Matching a target effective hole mass within crystals that contain sulfur

Which of these 14 crystals that contain sulfur has an effective hole mass of 1.63 mₑ, within 0.06 mₑ? I answered this with PBEsol+D3 calculations in SIESTA 5.4.2, one candidate after another.

Below is the band gap of each candidate, taken from earlier calculations.

\begin{tabular}{lrr}
\hline
candidate & structure & band gap (eV) \\
\hline
NaLiS2 & P3m1 & 1.1 \\
Cs2RbKS6 & Cm & 1.3 \\
Ca6Si2SO & C2/m & 0.5 \\
In4Se3S & C2/m & 0.4 \\
Ga2In2Se3S & P3m1 & 0.4 \\
Lu2SO2 & Ima2 & 2.2 \\
Al4Te2SeS & P3m1 & 0.7 \\
Mg4TeS3 & P3m1 & 1.4 \\
LaAlS3 & R-3c & 1.3 \\
Cd4Te3S & Pmm2 & 0.6 \\
SnSeS & P3m1 & 0.5 \\
SrCaS2 & P4/mmm & 2.2 \\
Sr2Sb2S3O2 & C2/m & 0.9 \\
Zn3CdSe2S2 & Cmm2 & 1.5 \\
\hline
\end{tabular}

Among crystals that contain sulfur, a larger band gap has mostly gone with a larger effective hole mass in earlier results, so I let that guide which candidate to try. For Mg4TeS3, the first candidate, I get 0.46 mₑ. That is too low, so I take a crystal with a larger band gap: Lu2SO2, with 2.2 eV. It gives 1.64 mₑ. That matches the target of 1.63 mₑ, so the search ends here after two runs.